# Finding the biaxial strain in the (0001) plane that gives HfTi4N5 (R-3m) a desired in-plane stress

We want to find the biaxial strain in the (0001) plane at which HfTi4N5 (R-3m) has an in-plane stress of −11.6 GPa, to within 1.0 GPa, using PBEsol calculations in VASP. Calculations are available only at the following settings: -2, -1, +1 and +2 %.

We begin at −1 % and obtain −5.4 GPa.

With the result too high, we can rely on a simple physical fact: more stretching needs more tensile stress. The setting that this suggests next is −2 %, and it gives −11.1 GPa. That is close enough to the target of −11.6 GPa, and the search stops.